This search goes through 10 crystals of space group R3m that contain arsenic looking for a mean nearest-neighbour distance of 2.631 Å, within 0.010 Å. We run PBE in VASP on one candidate at a time. Each candidate's mean atomic mass is known in advance, and the list is below.

```
candidate    mean atomic mass (u)
Al2Ga3As3N2                 51.59
GaIn3SbAs3                  95.09
GaSbAsP                     74.34
Al3Ga4As7                   63.16
Ga4Sb2AsP                   78.54
AlIn3AsP3                   67.41
Al2GaIn4As7                 79.10
Ga4As3N                     64.71
Al2In2As3P                  67.42
Al3Sb2As3P2                 61.12
```

For crystals of space group R3m that contain arsenic, past results suggest that a larger mean nearest-neighbour distance usually comes with a higher mean atomic mass. We pick candidates with that in mind.

The first candidate is Al3Ga4As7, and it gives 2.484 Å. The result is below the target, so the next pick has a higher mean atomic mass. That is Ga4Sb2AsP, with 78.54 u, and it gives 2.515 Å. Since we fell short, the next candidate is GaIn3SbAs3, whose mean atomic mass is higher at 95.09 u. It comes out at 2.634 Å. This crystal meets the target of 2.631 Å, which completes the search.